**Matching a target effective hole mass within a set of crystals of space group Amm2**

We have 13 crystals of space group Amm2. We want one whose effective hole mass is 1.36 mₑ, give or take 0.05 mₑ. The effective hole mass comes from PBE calculations in CP2K, one crystal after another.

The table lists the minimum direct gap for each candidate. These values come from earlier calculations.

| candidate | minimum direct gap (eV) |
|---|---|
| TaNbTl6O8 | 1.114 |
| ZrHf2Pb3O9 | 2.766 |
| Si5Ge3 | 0.629 |
| W2Pb6Br3ClO10 | 2.575 |
| Al4AsP3 | 1.526 |
| NbPb2SbO6 | 1.512 |
| CsHf2AlS5O | 1.425 |
| ScNbPb2O6 | 2.729 |
| Ba2ZrTiO6 | 3.162 |
| LaNbPb2O6 | 2.872 |
| Zr2HfSnO8 | 2.788 |
| MgTa2SnO8 | 2.441 |
| Sr2TiPbO6 | 1.585 |

Earlier results for crystals of space group Amm2 show that a larger minimum direct gap mostly goes with a larger effective hole mass. This guides the choice.

1. We calculate TaNbTl6O8 first. It gives 0.60 mₑ.
2. Since the result is too low, we choose a crystal with a larger minimum direct gap. This is MgTa2SnO8, at 2.441 eV. Its result is 1.54 mₑ.
3. Since the result is too high, we choose a crystal with a smaller minimum direct gap. This is Sr2TiPbO6, at 1.585 eV. Its result is 1.36 mₑ.

The target of 1.36 mₑ is met by Sr2TiPbO6, with 1.36 mₑ.